At which biaxial strain in the (0001) plane does Hf2Se3S (P3m1) attain a band gap of 0.50 eV (tolerance 0.02 eV)? This is addressed with PBE+D3(BJ) calculations performed in GPAW 26.7.0. Calculations are available only at the following settings: -2, 0, +1 and +2 %.

The first run, at 0 %, gives 0.29 eV. This is below the target. A second run at +1 % establishes the direction and gives 0.45 eV. The step went the right way but fell short. A run further on, at +2 %, yields 0.51 eV. The target of 0.50 eV is thus reached within tolerance after three runs.